The aim is to find, among 16 crystals of three elements, one with a formation energy of -2.1338 eV/atom to within 0.1000 eV/atom. Each candidate was calculated in turn with PBEsol in CP2K 2026.2.

Previous calculations provide the volume per atom for every candidate, listed below.

\begin{tabular}{lrr}
\hline
candidate & structure & volume per atom (Å³) \\
\hline
GeSnPb6 & P-42m & 38.978 \\
Ca2GeO4 & P2\_1/c & 14.341 \\
WAsO4 & I4\_1/a & 11.388 \\
ZnSnSe2 & R-3m & 22.677 \\
WMoSi4 & C2/m & 13.427 \\
AlInO3 & I4/mcm & 10.060 \\
TiSn2O6 & C2 & 13.153 \\
Si3SnO8 & P3 & 17.290 \\
YNbO4 & P-4m2 & 11.326 \\
NbSbO4 & Cmmm & 13.725 \\
TiSiO4 & F222 & 16.667 \\
Pd3PbS4 & Pmmm & 21.200 \\
Ti4ZnPt & C2/m & 15.632 \\
Ge3SeS2 & P-3m1 & 20.370 \\
CaCdGe & P-62m & 22.913 \\
ZnSiO3 & R-3 & 9.135 \\
\hline
\end{tabular}

Earlier results for crystals of three elements suggest that the formation energy is mostly higher where the volume per atom is larger, and the search uses this as a guide.

Starting with ZnSnSe2, we obtain -0.3880 eV/atom. That is too high, so next is a crystal with a smaller volume per atom: WAsO4, at 11.388 Å³. It gives -1.4493 eV/atom. Too high. A smaller volume per atom should help, so ZnSiO3 (9.135 Å³) comes next, giving -2.2320 eV/atom. This is the crystal sought, so the search ends here.